Calculations with r2SCAN in VASP are used to find which of 10 crystals of four elements has a minimum direct gap of 0.44 eV to within 0.06 eV, treating one candidate at a time. Structural relaxation had been performed separately, with r2SCAN+rVV10, before the values reported here were computed. The following table lists the candidates with their previously known mean atomic mass.

```
candidate,structure,mean atomic mass (u)
Zn2GeSn3O6,P4mm,55
Au3AsSeS2,Cm,116
Pb4Sb2Te2S5,R-3m,114
TaSn2BiO6,Pmm2,72
GaBAsP,R3m,47
Ge2Sb4Te5Se3,Cm,108
Mg2ZnGe3O6,Pm,36
W2Te2SeS,P3m1,122
WMoTeS3,P2_1/m,84
GeBi3SbTe7,P3m1,143
```

Earlier results show a trend for crystals of four elements: those with a higher mean atomic mass mostly have a smaller minimum direct gap. Candidates are chosen with this in mind. The first crystal taken up is GaBAsP, and its minimum direct gap is found to be 1.48 eV. This is above the target, so a crystal with a higher mean atomic mass is taken next. The choice is Pb4Sb2Te2S5, whose mean atomic mass is 114 u, and it gives 0.47 eV. The crystal thus meets the target of 0.44 eV, and the search concludes.